### Screening crystals that contain aluminium for a target effective hole mass

Among 14 crystals that contain aluminium, one with an effective hole mass of 0.121 mₑ, within 0.030 mₑ, was sought. Candidates were calculated one after another with LDA, using the unnamed plane-wave code. The following table lists the minimum direct gap of every candidate, as obtained in earlier calculations.

```
candidate	minimum direct gap (eV)
ScAlO3 (R-3c)	4.03
Al3As2P (P3m1)	2.19
AlB3P4 (P-43m)	0.86
GaAlAs2 (P-4m2)	1.05
GaAlSb2 (Cm)	0.40
MgAl2SnO6 (R32)	1.70
AlB3P4 (P-6m2)	0.55
SrZrAl2O6 (I-42m)	2.84
SrTiAl2O6 (I-42m)	1.72
Al6Sb3As2P (P3m1)	0.46
LuYAl2O6 (I-42m)	3.72
YSc2Al2N5 (Imm2)	0.80
InAlN2 (P-3m1)	1.65
AlInP2 (R3m)	1.43
```

Earlier results for crystals that contain aluminium showed that those with a larger minimum direct gap mostly had a larger effective hole mass, and this guided the choice of candidates.

The search began with LuYAl2O6, which gave 1.015 mₑ. To bring the value down, YSc2Al2N5 was calculated next, its minimum direct gap being 0.80 eV and thus smaller. The result was 0.395 mₑ. Too high. The search moved to a smaller minimum direct gap and chose GaAlSb2, at 0.40 eV, which gave 0.115 mₑ. The result for GaAlSb2, 0.115 mₑ, met the target, so no further candidates were calculated.